Candidates: 12 crystals of space group C2. Target: a volume per atom of 14.925 Å³, within 0.500 Å³. Method MACE-MPA-0, code MACE, one candidate per run.

For all candidates, the mean atomic mass is known beforehand:

| candidate | mean atomic mass (u) |
|---|---|
| Na4TiSnO6 | 30 |
| Ta3NbP4 | 95 |
| ZnAl2P2I2 | 62 |
| LuTaO4 | 70 |
| SnC3O8 | 24 |
| CaZrTa2O8 | 52 |
| Al8Cu3Ru | 42 |
| GaB6As | 26 |
| Al4GaSb2AsP2 | 56 |
| Li2ZnSiSe2S2 | 41 |
| Au2SbAsO8 | 60 |
| Zr3Si3N8 | 34 |

Earlier results for crystals of space group C2 show that those with a higher mean atomic mass mostly have a larger volume per atom. This guides the choice.

Starting with Al4GaSb2AsP2 gives a volume per atom of 24.498 Å³. The result exceeds the target. Next is a crystal with a lower mean atomic mass, SnC3O8 (24 u), which gives 9.896 Å³. A straight line through the last two results puts the target at a mean atomic mass of about 35 u. Of the remaining candidates, Zr3Si3N8 comes nearest, with 34 u. It gives 12.167 Å³. Linear estimate: mean atomic mass about 46 u. Nearest remaining candidate: Al8Cu3Ru, at 42 u. Result: 15.139 Å³. Al8Cu3Ru gives 15.139 Å³, which meets the target of 14.925 Å³. The search took four runs.